We searched 12 crystals of two elements for one with a shear modulus of 62.21 GPa, within 2.00 GPa. Each candidate was calculated in turn with PET-OMat-S in UPET 0.3.1.

Earlier calculations give the mean nearest-neighbour distance of every candidate. These values are listed below.

| candidate | structure | mean nearest-neighbour distance (Å) |
|---|---|---|
| PbSe | rock salt | 3.109 |
| Si11Ge | R3 | 2.366 |
| Cd3Sb2 | Pn-3m | 2.970 |
| Al3Cu | Cu3Au type | 2.771 |
| Ni2Ge3 | P-3m1 | 2.477 |
| SrSi2 | I4_1/amd | 2.611 |
| WB4 | Immm | 1.880 |
| CdTe | P3_121 | 2.895 |
| TiZn | CsCl type | 2.725 |
| FeAu3 | Cu3Au type | 2.877 |
| SiGe3 | P-4m2 | 2.448 |
| Cd4Pd3 | C2/m | 2.757 |

For crystals of two elements, earlier results show that the shear modulus is mostly lower where the mean nearest-neighbour distance is larger. The search made use of this. We began with CdTe, which gives 14.89 GPa. The value is too low. The next candidate, SrSi2, has a smaller mean nearest-neighbour distance of 2.611 Å and gives 35.21 GPa. A linear estimate places the target near a mean nearest-neighbour distance of 2.234 Å. The closest remaining candidate is Si11Ge, with 2.366 Å, which gives 61.05 GPa. Its value matches 62.21 GPa within the tolerance, so this crystal is the one we looked for.